The question is at which biaxial strain in the (100) plane the volume per atom of MnFe2Ni6Pt3 (Pmm2) reaches 12.97 Å³, within 0.02 Å³. I answer it with MACE-MPA-0 calculations in MACE. I can run the calculations only at the following settings: 0, +1.2, +2.4 and +3.6 %.

At 0 %, the first calculation yields 12.62 Å³. So far the value is too low. It is known that stretching a crystal usually gives it more volume. I therefore choose +1.2 % as the next setting and obtain 12.74 Å³. A straight line through the last two runs reaches the target at about +3.5 %. The nearest available setting is +3.6 %, which gives 12.98 Å³. The result lies within the tolerance. I end the search after three runs.